Looking through sheets that contain bismuth for the right interlayer binding energy

Among 8 sheets that contain bismuth, I'm looking for one whose interlayer binding energy comes to 0.19 J/m², within 0.01 J/m². Method: r2SCAN+D3(BJ) in VASP 6.6.1, one candidate per run. The table lists the layer spacing of each candidate, known from previous calculations.

```
candidate                           form  layer spacing (Å)
Bi2TeSe2         turned 180°, Se over Se             11.009
Bi2Te2Se         turned 180°, Te over Te             10.340
BiSbTe2S            parallel, Te over Sb             10.256
BiSbTe2Se           parallel, Te over Se             10.240
BiSbSe3    parallel, Se over a deeper Se              9.717
BiSbTeSe2           parallel, Se over Se             10.888
Bi2S3             turned 180°, S over Bi              9.417
Bi2Te2S             parallel, Te over Te             11.046
```

Past results on sheets that contain bismuth point one way. A larger layer spacing usually comes with a lower interlayer binding energy, and that helps decide what to try. The first run is for Bi2S3: 0.29 J/m². Too high. Going to a larger layer spacing, I picked Bi2Te2Se (10.340 Å), which gives 0.31 J/m². With Bi2Te2Se, the result moved off target despite its layer spacing. The search goes on. To bring the value down, a crystal with a larger layer spacing is chosen. This is Bi2Te2S (11.046 Å), which gives 0.19 J/m². That matches the target of 0.19 J/m², and the search is done after three runs.